### Finding a crystal with a chosen volume per atom among crystals of the WC type

The task is to find, among 10 crystals of the WC type, a crystal with a volume per atom of 13.72 Å³ give or take 0.30 Å³. We work through the candidates one by one, using LDA in Quantum ESPRESSO 7.5. We already know the mean atomic mass of all candidates, as the following table shows.

| candidate | mean atomic mass (u) |
|---|---|
| TiCu | 55.71 |
| VS | 41.50 |
| AlAg | 67.43 |
| VC | 31.48 |
| NbAs | 83.91 |
| VN | 32.47 |
| NbC | 52.46 |
| CdSe | 95.69 |
| MoC | 53.98 |
| NbS | 62.48 |

Earlier results for crystals of the WC type show that those with a higher mean atomic mass mostly have a larger volume per atom as well. We use this to guide the choice among the candidates.

The first candidate is NbC, and its volume per atom comes out at 11.15 Å³.

That is too low, so next we take a crystal with a higher mean atomic mass: AlAg, whose mean atomic mass is 67.43 u. It gives 15.71 Å³.

A straight line through the last two results puts the target at a mean atomic mass of about 60.90 u. Of the candidates left, NbS comes nearest (62.48 u), and it gives 14.92 Å³.

From a straight line through the previous two results, the target should sit at a mean atomic mass near 54.96 u. The best match left is TiCu, whose mean atomic mass is 55.71 u, and it gives 13.12 Å³.

So the search ends without a match. Going by the results so far and the rule that guided the search, the crystal we want should have a mean atomic mass between 55.71 u and 62.48 u, but none of the untried candidates falls in that range. The closest result was that of TiCu, at 13.12 Å³.